In this part we want to find which of 13 molybdenum-doped crystals has a substitution energy of 0.65 eV, within 0.10 eV. The substitution energy is calculated for one candidate at a time with PBE in Quantum ESPRESSO. We start from the changes in volume per atom of the candidates, which were calculated before:

```
candidate,crystal structure,defect,change in volume (%)
TaNbO5,Pm,"Mo-doped, cell of 28 atoms",-0.39
NbBiO4,P2/c,"Mo-doped, cell of 24 atoms",-0.53
TaNb3N4,P-6m2,"Mo-doped, cell of 32 atoms",-0.49
Tc,fcc,"Mo-doped, cell of 27 atoms",0.40
Al4W,I4/m,"Mo-doped, cell of 25 atoms",-0.03
WSi2,I4/mmm,"Mo-doped, cell of 27 atoms",-0.08
VO,R-3m,"Mo-doped, cell of 32 atoms",0.53
TaNO,P2_1/c,"Mo-doped, cell of 24 atoms",-0.54
V,bcc,"Mo-doped, cell of 32 atoms",0.46
ZrTaC2,P4/mmm,"Mo-doped, −1.6% biaxial strain in the (001) plane, cell of 32 atoms",-0.16
Ru3Re,P6_3/mmc,"Mo-doped, cell of 24 atoms",0.25
ZrHfW4,F-43m,"Mo-doped, cell of 24 atoms",-1.02
TaNbC2,R-3m,"Mo-doped, cell of 28 atoms",-0.49
```

For molybdenum-doped crystals, a larger change in volume per atom usually goes along with a lower substitution energy, based on earlier results. This helped us choose the next candidate.

For Mo-doped Al4W, our first candidate, we get a substitution energy of -0.53 eV. That falls short of the target. Moving to a smaller change in volume per atom, we tried Mo-doped TaNbO5 at -0.39 %, which gives 3.02 eV. Following a straight line through the last two points, the target should be at a change in volume per atom of roughly -0.15 %. Mo-doped ZrTaC2 (-0.16 %) is the closest remaining candidate, and it gives 1.56 eV. A straight line through the last two results puts the target at a change in volume per atom of about -0.02 %. Of the candidates left, Mo-doped WSi2 comes nearest (-0.08 %), and it gives -0.49 eV. In the end the search came up empty. To hit 0.65 eV, we would need a crystal whose change in volume per atom is between -0.16 % and -0.08 %, going by the trend in our results and the rule we followed. There is no untried candidate in that range, so we stopped after four runs. The closest value we saw was 1.56 eV, for Mo-doped ZrTaC2.